## Searching crystals of space group P4mm for a chosen mean nearest-neighbour distance

This search goes through 9 crystals of space group P4mm to find one with a mean nearest-neighbour distance of 2.1225 Å, within 0.0300 Å. Candidates are calculated one by one with r2SCAN, using VASP. Below, the candidates are listed together with their mean atomic mass, which is known beforehand.

| candidate | mean atomic mass (u) |
|---|---|
| HfPbSb2S2 | 115.6 |
| SrHfSe3 | 100.6 |
| Hf3SiCN3 | 77.2 |
| TiTaNbIr9 | 171.0 |
| ScAl2InN4 | 33.7 |
| Ti2Nb2CN3 | 41.9 |
| BaHg2AsP | 128.9 |
| YScIn2N4 | 52.4 |
| LiNbO3 | 29.6 |

Among crystals of space group P4mm, a higher mean atomic mass mostly goes with a larger mean nearest-neighbour distance, as earlier results show. We use this to choose among the candidates.

First, TiTaNbIr9 is calculated. The result is a mean nearest-neighbour distance of 2.7411 Å. The result is above the target. The next choice is a crystal with a lower mean atomic mass: Hf3SiCN3, at 77.2 u. It gives 2.1459 Å. This crystal meets the target of 2.1225 Å within the tolerance. The search ends here, after two runs.